The question was which strain along [0001] under uniaxial stress brings the volume per atom of AlGaIn2O6 (P-6m2) to 11.428 Å³, give or take 0.007 Å³. I answered it with MACE-MPA-0+D3(BJ) runs in MACE 0.3.16. Keep in mind that the settings are limited to -1.6, -0.8, 0, +0.8 and +1.6 %.

I started at -0.8 %. That gave 11.388 Å³.

The value so far is too low. We know that stretching a crystal usually gives it more volume. So I tried 0 % next. It gives 11.424 Å³. This lies within the tolerance of the target. The search took two runs.